### Finding a crystal with the wanted basal-plane thermal expansion coefficient at 300 K among crystals of three elements

The question is which of 12 crystals of three elements has a basal-plane thermal expansion coefficient at 300 K of 10.53 ×10⁻⁶/K, within 0.50 ×10⁻⁶/K. I calculated candidates one at a time using PBEsol in Quantum ESPRESSO.

Earlier calculations already give the bulk modulus for all candidates. Here they are:

| candidate | structure | bulk modulus (GPa) |
|---|---|---|
| NaYS2 | R-3m | 48.69 |
| TiVC2 | P-6m2 | 232.46 |
| Al3P2N | P3m1 | 102.48 |
| KYS2 | R-3m | 47.33 |
| CsLiSe | P4/nmm | 20.52 |
| SrHgO2 | R-3m | 62.39 |
| BaMg2As2 | P-3m1 | 48.96 |
| Ca2PI | R-3m | 36.85 |
| LiYS2 | R-3m | 52.43 |
| ZnGeN2 | R3m | 164.10 |
| Zr2CN | P4/mmm | 253.94 |
| BaTiO3 | R3m | 121.53 |

For crystals of three elements, earlier results point to a pattern: a higher bulk modulus usually comes with a smaller basal-plane thermal expansion coefficient at 300 K. That is what I went by here.

1. The search starts at LiYS2, whose basal-plane thermal expansion coefficient at 300 K is 16.02 ×10⁻⁶/K.
2. Since the result is above the target, I picked Al3P2N, with a higher bulk modulus of 102.48 GPa. Its result is 9.53 ×10⁻⁶/K.
3. Below the target, so I went to a lower bulk modulus. SrHgO2 (62.39 GPa) gives 10.57 ×10⁻⁶/K.

This is the crystal I was looking for, so the search ends here.